Change in volume per atom of LiCl (rock salt) as a function of pressure

Calculations with CP2K at the revPBE+D3(BJ) level are used to find the pressure at which LiCl (rock salt) has a change in volume per atom of -3.428 % ± 0.400 %. Runs exist for 1.5, 3, 4.5 and 6 GPa only. Other settings are not covered.

The search starts at 4.5 GPa, which gives -8.982 %.

The result is too low. A second point at 1.5 GPa is needed to establish the direction. It gives -3.494 %. With -3.494 % at 1.5 GPa, the target of -3.428 % is met after two runs.